# Searching crystals of space group P6_3/mmc for a target minimum direct gap

Our goal is a minimum direct gap of 1.067 eV, within 0.200 eV, among 11 crystals of space group P6_3/mmc. We run G0W0@PBE in VASP 6.6.1 on one candidate at a time. We did not relax the structures with the same method. They had already been relaxed with r2SCAN.

The following table gives the known mean atomic mass for each candidate.

| candidate | mean atomic mass (u) |
|---|---|
| ScGaO3 | 33 |
| Li3Sb | 36 |
| Si | 28 |
| Na3Sb | 48 |
| C | 12 |
| Li3N | 9 |
| SnTe | 123 |
| Li3As | 24 |
| ScTlS2 | 78 |
| K3Sb | 60 |
| NaS | 28 |

We can use a trend from earlier results here. For crystals of space group P6_3/mmc, those with a higher mean atomic mass mostly have a smaller minimum direct gap.

For K3Sb, the first crystal we try, the result is 0.776 eV.

Too low. We pick Na3Sb, whose mean atomic mass is lower at 48 u, and obtain 0.999 eV.

This is the one we were looking for, found after two runs.